# Which of the films that contain oxygen has the wanted ionisation energy?

Which of 12 films that contain oxygen has an ionisation energy of 4.883 eV, within 0.100 eV? We calculate the ionisation energy with PBEsol+D3 in GPAW, one candidate at a time. Before these calculations, all structures were relaxed with a different method, PBEsol.

For each candidate, the band gap is available from earlier calculations:

```
candidate,crystal structure,film,band gap (eV)
Bi2SeO2(101),I4/mmm,11.1 Å,1.27
SnO2(100),P4_2/mnm,11.9 Å,1.30
ZnO(10-10),–,"8 Å, O at the surface",0.98
SnSiO4(010),P2_1/c,6.8 Å,1.89
BeO(11-20),wurtzite,5.4 Å,6.48
Cu4SeO(110),P-43m,6.6 Å,0.55
Na2ZnGeO4(010),C222_1,7.7 Å,2.40
GaInO3(100),C2/m,19.1 Å,1.61
SiGeO4(010),Cmmm,12.3 Å,2.35
Ga2O3(100),C2/m,11.9 Å,2.21
AlInO3(10-10),P6_3/mmc,8.5 Å,1.38
SiO2(0001),P3_221,5.5 Å,3.70
```

We can use a trend from earlier results for films that contain oxygen: those with a larger band gap mostly show a higher ionisation energy.

We start with ZnO(10-10), which gives 5.860 eV. The result lies above the target, so we pick Cu4SeO(110), whose band gap of 0.55 eV is smaller. Its result is 4.903 eV. This crystal meets the target within the tolerance, and no further candidates need to be checked.